Which of 11 crystals that contain silver has an elastic constant C12 of 39.7 GPa, within 3.0 GPa? We answer this by calculating the elastic constant C12 with PBE in VASP, one candidate after the other.

Earlier calculations give the formation energy of each candidate, listed in the table below.

```
candidate     structure  formation energy (eV/atom)
LiMg2Ag         Heusler                       -0.22
CrAgS2              R3m                       -0.48
AgAuO            P4/mmm                        0.21
InAg2Au         Heusler                       -0.05
Ag3Pt        Cu3Au type                        0.01
LiAgF2             P3m1                       -1.93
GaAgSi     half-Heusler                        0.17
NaAgCl2          P4/mmm                       -1.14
CuAgBr2             R3m                       -0.36
MgAlAg2         Heusler                       -0.19
YAgSe2             P3m1                       -1.08
```

In earlier results for crystals that contain silver, the elastic constant C12 has mostly been higher where the formation energy is higher, so the formation energy serves as a guide for picking candidates.

The search begins with CuAgBr2, whose elastic constant C12 is 24.1 GPa.

That is too low, so the next candidate has a higher formation energy: InAg2Au, with -0.05 eV/atom. It gives 91.2 GPa.

From a straight line through the last two points, the target should lie near a formation energy of -0.29 eV/atom. Among the remaining candidates, LiMg2Ag (-0.22 eV/atom) is closest, and it yields 37.4 GPa.

That settles it after three runs: this crystal is the one we were looking for.